Finding the thickness of a film with (11-20) faces that gives Zn2AsBr (R3m) the wanted mean nearest-neighbour distance

To find the thickness of a film with (11-20) faces that brings the mean nearest-neighbour distance of Zn2AsBr (R3m) to 2.3893 Å, within a tolerance of 0.0007 Å, a sequence of PET-OMAD-S calculations was run with UPET. It should be kept in mind that the available settings are limited to 4, 6.1, 8.1 and 10.1 Å.

The opening run is made at 10.1 Å and returns 2.3962 Å. A value that is too high at the very end of the range leaves only the settings on one side to be tried, and the search accordingly moved to 6.1 Å, where the result was 2.3891 Å. The result is therefore close enough to the target, and the search concluded after two runs.